## Which of the crystals that contain cadmium has the wanted shear modulus?

Using UPET 0.3.1 with PET-OMat-S+D3(BJ), candidates from 10 crystals that contain cadmium are calculated one by one until the shear modulus matches 20 GPa within 1 GPa. The table below lists the mean nearest-neighbour distance of every candidate, taken from earlier calculations.

```
candidate	mean nearest-neighbour distance (Å)
Cd3HgTe3S (R3m)	2.67
ZnCd2Te2Se (P3m1)	2.64
Cd4HgTe3Se2 (Imm2)	2.74
CaCdCl4 (C2/m)	2.68
Cd2Sb2Te5 (P-3m1)	3.00
Al3GaCd2Se8 (C2)	2.44
Cd3Br4Cl2 (P-1)	2.72
Mg2CdHgSeS3 (Amm2)	2.49
Cd6Te5Se (P31m)	2.75
Zn3CdO4 (P-4m2)	2.02
```

In earlier results for crystals that contain cadmium, crystals with a larger mean nearest-neighbour distance mostly show a lower shear modulus. That is the rule used here to select candidates.

The search begins with Mg2CdHgSeS3, whose shear modulus is 15 GPa. Since the result is too low, we pick a crystal with a smaller mean nearest-neighbour distance, namely Al3GaCd2Se8 (2.44 Å), and get 21 GPa. That is within the tolerance, so this crystal is the answer, found after two runs.